# Adjustment of the mean nearest-neighbour distance of TaC (rock salt) by variation of the strain along [111] under uniaxial stress

For TaC (rock salt), the strain along [111] under uniaxial stress is to be found at which the mean nearest-neighbour distance comes to 2.232 Å, with a tolerance of 0.001 Å. The runs are done with PBE in CP2K. Runs may be carried out at -1.5, -0.75, 0, +0.75 and +1.5 %, and at no other settings.

A starting run at 0 % yields 2.230 Å. It is known that stretching a crystal usually moves its atoms apart. With the current value too low, the search was therefore moved to +0.75 %, which gave 2.232 Å. Since the tolerance is satisfied, the search stops at this point, after two runs.